The band gap of crystals of space group R3m that contain tellurium: locating a match

Among 8 crystals of space group R3m that contain tellurium, which one has a band gap of 1.39 eV (within 0.02 eV)? We compute candidates singly with PW91 in VASP. All structures were relaxed with PBEsol before these calculations. The candidates and their known mean atomic masses:

```
candidate   mean atomic mass (u)
AgInTe2                      119
CuBiTeSe                     120
Cd5Te4S                      110
MgZnTe2                       86
Cd5Te4Se                     115
AgBiTeSe                     131
AuBiTeSe                     153
SnPb4TeSe4                   139
```

Among crystals of space group R3m that contain tellurium, a higher mean atomic mass mostly goes with a smaller band gap, according to earlier results. This guides our choice of candidates. AgInTe2 comes first. Its band gap is 0.00 eV. That is too low, so we take a crystal with a lower mean atomic mass: Cd5Te4S, with 110 u. It gives 0.36 eV. Too low, so we turn to a lower mean atomic mass and pick MgZnTe2 (86 u). The result is 1.39 eV. This meets the target 1.39 eV, so this crystal is the one we look for. The search ends after three runs.